Using PBEsol in GPAW 26.7.0, we determine the strain along [11-20] under uniaxial stress at which Mn5Si3 (P6_3/mcm) attains a volume per atom of 11.089 Å³, to within 0.008 Å³. We compute this quantity only at -1, 0, +1 and +2 %.

Starting at -1 %, we obtain a value of 10.921 Å³. With the current value too low, we turn to 0 %, because stretching a crystal usually gives it more volume. This run yields 10.975 Å³. From a linear estimate, the target lies at about +2.1 %. The nearest setting we can use is +2 %, and it yields 11.086 Å³. The result meets the tolerance, and no further runs are needed.

The table below lists all runs described above in the order in which we performed them.

| strain (%) | volume per atom (Å³) |
|---|---|
| -1 | 10.921 |
| 0 | 10.975 |
| 2 | 11.086 |